Target: a maximum zone-centre phonon frequency without LO shift of 218.22 cm⁻¹ ± 7.00 cm⁻¹. Candidates: 8 crystals that contain arsenic. Method: HSE06, the unnamed code, one candidate per run.

The volume per atom of each candidate is known from earlier calculations and is listed below.

| candidate | structure | volume per atom (Å³) |
|---|---|---|
| WAs2 | C2/m | 16.68 |
| MgSnAsP | R3m | 26.42 |
| MgSn2As2 | R-3m | 24.08 |
| Cd2Ge2AsP3 | C2 | 23.16 |
| Al5InAs6 | C222 | 23.75 |
| Lu2BiAs | P4/nmm | 30.28 |
| B2AsN | P-4m2 | 9.41 |
| Al2GaSbAs2 | P3m1 | 24.99 |

Earlier results for crystals that contain arsenic show that those with a larger volume per atom mostly have a lower maximum zone-centre phonon frequency without LO shift. This guides the choice of candidates.

1. The calculation of Al5InAs6, as first candidate, yields 387.10 cm⁻¹.
2. Too high. Moving to a larger volume per atom, the search takes Lu2BiAs, whose volume per atom is 30.28 Å³, and obtains 220.21 cm⁻¹.

The crystal sought has thus been found, and the search is complete.